# Screening crystals with the rock-salt structure for a wanted maximum zone-centre phonon frequency without LO shift

The aim is to find which of 9 crystals with the rock-salt structure has a maximum zone-centre phonon frequency without LO shift of 135.10 cm⁻¹, within 6.00 cm⁻¹. The maximum zone-centre phonon frequency without LO shift is calculated for one candidate at a time with r2SCAN+rVV10 in VASP 6.6.1.

For each candidate, the volume per atom was already available from earlier calculations:

| candidate | volume per atom (Å³) |
|---|---|
| ScSb | 25.302 |
| SnSb | 28.543 |
| MgSe | 20.224 |
| ScAs | 20.418 |
| ScBi | 26.979 |
| ZrAs | 20.216 |
| CdSe | 22.737 |
| RbI | 48.978 |
| SnAs | 23.521 |

The choice was guided by earlier results for crystals with the rock-salt structure, among which those with a larger volume per atom mostly have a lower maximum zone-centre phonon frequency without LO shift. For the first candidate, ZrAs, the result is 232.41 cm⁻¹. Too high, so a crystal with a larger volume per atom is tried: SnSb, at 28.543 Å³, which gives 78.84 cm⁻¹. A linear estimate from the last two results points to a volume per atom of about 25.492 Å³. The closest remaining candidate is ScSb, with 25.302 Å³, which gives 216.16 cm⁻¹. A straight line through the last two results suggests a volume per atom near 27.215 Å³. Of those remaining, ScBi (26.979 Å³) is closest, and it gives 193.89 cm⁻¹. To reach the target of 135.10 cm⁻¹, the search rule and the values obtained so far call for a volume per atom in the range 26.979 Å³ to 28.543 Å³. The untried candidates all lie outside this range, and for this reason no further runs were made. The best result remains that of SnSb, 78.84 cm⁻¹.